We seek a crystal with an electron affinity of 2.90 eV, within 0.10 eV, among 14 films with (110) faces. Each candidate is calculated in turn with HSE06, using VASP. All calculations start from structures that had been relaxed with PBEsol.

For each candidate, earlier calculations provide the band gap. They are summarised below.

```
candidate       crystal structure                     film  band gap (eV)
Si3Ge2(110)                  C2/m          7.7 Å, H-capped            2.2
La2YCu3O6(110)               C2/m                   10.8 Å            3.6
AlN(110)                rock salt                    5.7 Å            2.0
BAs(110)                        –  12 Å, As at the surface            0.9
CdS(110)                rock salt                   17.2 Å            0.8
HgTe(110)             zinc blende                   13.8 Å            0.9
CsCl(110)               rock salt                   12.2 Å            5.4
NaI(110)                rock salt                    6.8 Å            3.9
TlCuSe2(110)                I-42d                    8.3 Å            0.8
PbS(110)                rock salt                   14.6 Å            0.4
YScN2(110)                 P4/mmm                    7.0 Å            1.1
SiGeSn(110)                  C2/m          7.9 Å, H-capped            2.3
BaS(110)                rock salt                   15.7 Å            2.6
NaHO(110)                  P2_1/m                    9.4 Å            4.3
```

Earlier work on films with (110) faces links the band gap to the electron affinity inversely. Where the band gap is larger, the electron affinity mostly falls. This guides the selection.

For the first candidate, PbS(110), the electron affinity is 4.02 eV. The target lies below this value. The next crystal should have a larger band gap, and Si3Ge2(110), at 2.2 eV, is chosen. Its result is 3.09 eV. The last two results define a straight line that meets the target at a band gap near 2.6 eV. The candidate BaS(110), with 2.6 eV, comes closest. The calculation gives 1.82 eV. A linear estimate based on the two most recent results suggests a band gap of about 2.3 eV. The nearest remaining crystal is SiGeSn(110), whose band gap is 2.3 eV. It gives 3.05 eV. The search ends without a match. The results so far and the rule that guided the search put the band gap of the wanted crystal between 2.3 eV and 2.6 eV. None of the untried candidates falls in that range. The closest result was that of SiGeSn(110), at 3.05 eV.